# Defect formation energy among aluminium vacancies

Task: pick out, from 10 aluminium vacancies, one with a defect formation energy of 2.642 eV (within 0.500 eV). The defect formation energy comes from r2SCAN runs in VASP 6.6.1, one crystal per run.

The table shows the outward shift of the neighbours for every candidate, taken from earlier calculations.

```json
[
  {"candidate": "Al5InN6", "crystal structure": "Cm", "defect": "Al vacancy (site 1 of 5), cell of 35 atoms", "mean outward shift of neighbours (Å)": 0.28},
  {"candidate": "Ti2TaNbAl12", "crystal structure": "Pmmm", "defect": "Al vacancy (site 1 of 6), cell of 31 atoms", "mean outward shift of neighbours (Å)": -0.02},
  {"candidate": "AlN", "crystal structure": "wurtzite", "defect": "Al vacancy, cell of 35 atoms", "mean outward shift of neighbours (Å)": 0.19},
  {"candidate": "Al4In2P5N", "crystal structure": "Cm", "defect": "Al vacancy (site 3 of 4), cell of 23 atoms", "mean outward shift of neighbours (Å)": -0.63},
  {"candidate": "Al3Sn", "crystal structure": "I4/mmm", "defect": "Al vacancy (site 2 of 2), cell of 31 atoms", "mean outward shift of neighbours (Å)": -0.04},
  {"candidate": "ZnAl4CdO8", "crystal structure": "F-43m", "defect": "Al vacancy, cell of 27 atoms", "mean outward shift of neighbours (Å)": 0.22},
  {"candidate": "ScAlN2", "crystal structure": "P4/mmm", "defect": "Al vacancy, cell of 31 atoms", "mean outward shift of neighbours (Å)": 0.23},
  {"candidate": "TaNb3Al4O16", "crystal structure": "Immm", "defect": "Al vacancy (site 2 of 2), cell of 23 atoms", "mean outward shift of neighbours (Å)": 0.22},
  {"candidate": "Al2PN", "crystal structure": "R-3m", "defect": "Al vacancy, cell of 27 atoms", "mean outward shift of neighbours (Å)": -0.01},
  {"candidate": "Al5InP6", "crystal structure": "P3m1", "defect": "Al vacancy (site 1 of 5), cell of 47 atoms", "mean outward shift of neighbours (Å)": 0.04}
]
```

Among aluminium vacancies, a larger outward shift of the neighbours mostly goes with a higher defect formation energy. We use this to choose the next candidate.

Start with the Al vacancy in ZnAl4CdO8. The calculated defect formation energy is 12.071 eV.

That is too high. So we pick a crystal with a smaller outward shift of the neighbours: the Al vacancy in Ti2TaNbAl12, whose outward shift of the neighbours is -0.02 Å. It gives 2.573 eV.

So this crystal is the one sought. We stop here.